Which biaxial strain in its plane gives HfTaTe4 (single layer) a work function of 4.51 eV, to within 0.01 eV? This is determined by calculations with PBE in GPAW 26.7.0. Runs are possible at 0, +1, +2 and +3 % only.

Starting at 0 % gives 4.45 eV. Too low at the extreme setting, so the next run moves inward. At +1 % the result is 4.48 eV. From the last two runs, a linear estimate gives roughly +2.0 %. The closest setting that can be used is +2 %. It yields 4.51 eV. This matches the target within tolerance. Three runs in total.